## Search over biaxial strain in the (001) plane for a target volume per atom of MnFeNi6 (P4/mmm)

It is to be determined at which biaxial strain in the (001) plane the volume per atom of MnFeNi6 (P4/mmm) is 11.20 Å³, with a tolerance of 0.02 Å³. MACE-MPA-0 calculations in MACE are used for this. Calculations can be carried out only at the following settings: -1, 0, +1 and +2 %.

A first run was made at 0 %, giving 11.30 Å³.
Because stretching a crystal usually gives it more volume, a value that is too high indicates on which side the next setting should lie. The run is therefore made with -1 %. It gives 11.20 Å³.
The result lies within the tolerance of the target, and no further runs are made. In total, two runs were required.